The aim is to find, among 10 crystals that contain sulfur, one with a density of 4.39 g/cm³ (tolerance 0.10 g/cm³). Each candidate is calculated in turn with PET-MAD-S 1.6 in UPET 0.3.1.

Known beforehand for each candidate is its mean atomic mass:

| candidate | structure | mean atomic mass (u) |
|---|---|---|
| YGaH2S2 | Pmm2 | 37.5 |
| Zn3Te2S | I4/mmm | 80.6 |
| InCd2SbS4Br2 | Cm | 74.9 |
| Al2CdS4 | I-4 | 42.1 |
| Mg3Zn3Se5S | Cm | 58.0 |
| Mg6TeSe3S2 | Pm | 47.9 |
| Cu3AsS3 | R3c | 51.7 |
| Sn5SeS4 | Immm | 80.1 |
| Bi2SeSI2 | Pmc2_1 | 130.5 |
| Ga4Te2SeS3 | Cm | 70.9 |

The choice is guided by earlier results for crystals that contain sulfur, where a higher mean atomic mass mostly came with a higher density.

The first run, for InCd2SbS4Br2, gives 4.61 g/cm³.

Too high, so next a crystal with a lower mean atomic mass: Ga4Te2SeS3 (70.9 u), which gives 4.42 g/cm³.

This crystal meets the target within the tolerance. Total: two runs.